# Which of the crystals that contain phosphorus has the wanted effective electron mass

Among 9 crystals that contain phosphorus, one is sought whose effective electron mass lies within 0.04 mₑ of 0.40 mₑ. Candidates are calculated one after the other, using rev-vdW-DF2 in CP2K 2026.2. The geometries used here come from an earlier relaxation with PBE+D3(BJ). The table lists the band gap of each candidate, taken from earlier calculations.

| candidate | band gap (eV) |
|---|---|
| Lu2PBrCl2 (P2/m) | 1.72 |
| B6PN5 (Amm2) | 0.36 |
| Sc2PBrCl2 (P2/m) | 1.24 |
| Pd3P2S8 (P-3m1) | 1.35 |
| In2PCl (R3m) | 1.15 |
| AlB7P8 (P-6m2) | 0.64 |
| Zn2PI (R3m) | 0.80 |
| AsPO4 (Pnma) | 4.59 |
| Al2PBrCl2 (P2/m) | 1.93 |

For crystals that contain phosphorus, the band gap and the effective electron mass mostly rise together. Earlier results show this. The choice of the next candidate follows it.

The first candidate is Al2PBrCl2. Its effective electron mass comes out at 0.54 mₑ.

Above the target. The search turns to Lu2PBrCl2, whose band gap is 1.72 eV, a smaller value. Its result is 0.82 mₑ.

Lu2PBrCl2 did not behave as the rule of thumb expects. Its result went further from the target. So the band gap alone does not decide. To bring the value down toward the target, we pick a crystal with a smaller band gap, namely Sc2PBrCl2 with 1.24 eV. It yields 2.83 mₑ.

The run for Sc2PBrCl2 went the wrong way. The band gap evidently does not settle the outcome by itself. Since the value is too high, B6PN5 is taken next for its smaller band gap of 0.36 eV. The result is 0.43 mₑ.

This crystal is the match. The search took four runs.